Here the task was to find, among 13 crystals that contain germanium, a crystal with an estimated Vickers hardness of 7.33 GPa (tolerance 0.40 GPa). We worked through them one by one with PET-OMAD-S calculations in UPET. The table below gave the volume per atom for every candidate, taken from earlier calculations.

```
candidate,structure,volume per atom (Å³)
GeSn,zinc blende,28.51
Ge3C,Pmn2_1,16.79
Si5GeC2,P-42m,14.77
Si3Ge,P-3m1,20.59
Si3Ge3N8,Cc,11.41
Si4Ge5Sn2C,Cm,21.11
Si3GeSn2N8,Pm,12.63
Si14GeSn,P-42m,20.92
Si5Ge3,P-4m2,20.89
SiGe4Sn,I-4m2,24.04
Si2Ge3Sn,P3m1,23.50
Ge2SnN4,R3m,11.06
SiGe5,I-4m2,22.23
```

Earlier work on crystals that contain germanium had shown that a larger volume per atom mostly meant a lower estimated Vickers hardness, so we chose accordingly. The search began with Si3GeSn2N8, at 10.08 GPa. The value was too high. Next came Ge3C, a crystal with a larger volume per atom (16.79 Å³), and it gave 8.86 GPa. We drew a straight line through the last two points, which hit the target at a volume per atom of about 22.01 Å³. The closest remaining candidate was SiGe5 (22.23 Å³), and it came out at 6.33 GPa. Going by a straight line through the two latest results, we wanted a volume per atom near 20.08 Å³. That pointed to Si3Ge, with 20.59 Å³, which gave 7.24 GPa. That result met the target, and we were done after four runs.